The question was which of 12 crystals that contain antimony had a mean nearest-neighbour distance of 3.0154 Å, within 0.0400 Å. We calculated the mean nearest-neighbour distance one candidate at a time, with PBEsol in VASP. For each candidate, the mean atomic mass was known in advance. The table gives it.

```
candidate           mean atomic mass (u)
Ga4SbP3 (Amm2)                     61.70
In2BiSb (P2_1/m)                  140.09
Sr2GaSbO6 (P4/mcc)                 46.27
GaInSbP (Pmm2)                     84.32
Ga2SbAs (P3m1)                     84.03
Co2Cu3AgSb2 (R3m)                  82.49
BiSbO4 (C2/c)                      65.79
Al3GaSb2As2 (R3m)                  68.00
Na3SbAs2I2 (Fmm2)                  74.30
Al4Sb3As (R3m)                     68.52
NbSn2SbO6 (Pmm2)                   54.81
Bi2Sb2Te5Se (Cm)                  137.85
```

Among crystals that contain antimony, a higher mean atomic mass had mostly gone with a larger mean nearest-neighbour distance in earlier results. We used this to choose. NbSn2SbO6 was calculated first. The mean nearest-neighbour distance was 2.0309 Å. The value fell short, so we moved to a higher mean atomic mass. In2BiSb, at 140.09 u, gave 3.0383 Å. This was the one. It met the target of 3.0154 Å, and the search ended after two runs.